The question was at which strain along [110] under uniaxial stress the volume per atom of TiNb2N3 (I4/mmm) reached 10.70 Å³, within 0.01 Å³. We answered it with PET-OMat-S calculations in UPET. The available settings were -2, -1, 0, +1 and +2 %. No others could be used.

First we tried 0 %. That gave 10.63 Å³. Stretching a crystal usually gives it more volume. The value so far was too low, so this fixed the side to search. We ran +1 % and obtained 10.70 Å³. This lay within the tolerance of the target, so we stopped.